The aim is to find, among 10 crystals that contain tantalum, a crystal whose density of states near the Fermi level comes to 0.362 states/eV per atom within 0.020 states/eV per atom. The density of states near the Fermi level of one candidate at a time is calculated with r2SCAN in VASP 6.6.1. Structural relaxation was done in a separate, earlier step with PBE, and the values here were computed on the resulting structures.

For every candidate, the mean atomic mass is known in advance and is listed in the following table.

```
candidate   structure  mean atomic mass (u)
TaNb3N4         P-6m2                  64.5
Ta3NbRu4       I4/mmm                 130.0
Ta4Ge3            R3m                 134.5
Ti2TaVSi4        Pmmm                  55.0
Ta2Nb2MoC5       R-3m                  70.4
TaNbTe5            Pm                 130.3
ZrTiTa2Si4       Pmm2                  76.7
TaW2             Fmmm                 182.9
Sc2TaNbSe6         R3                  83.8
Ta2Nb3CN4        P3m1                  70.9
```

Earlier results for crystals that contain tantalum show that those with a higher mean atomic mass mostly have a higher density of states near the Fermi level, and this guided the choice of candidates.

1. For TaNb3N4, the first crystal tried, the result is 0.176 states/eV per atom.
2. Since the value lies below the target, the search moves to a higher mean atomic mass and takes Ta3NbRu4 (130.0 u), which yields 0.802 states/eV per atom.
3. The last two results, joined by a straight line, point to a mean atomic mass of about 84.0 u. Since Sc2TaNbSe6 comes nearest among those left, with 83.8 u, it is calculated next and gives 0.481 states/eV per atom.
4. Drawing a straight line through the two most recent results places the target near a mean atomic mass of 66.7 u. The nearest remaining candidate is Ta2Nb2MoC5 (70.4 u), which yields 0.384 states/eV per atom.

For this search, the expected mean atomic mass lay between 64.5 u and 70.4 u, as indicated by the results so far and by the rule used to choose candidates. Since no untried candidate has a mean atomic mass in that window, the search was ended there. The closest value came from Ta2Nb2MoC5, at 0.384 states/eV per atom.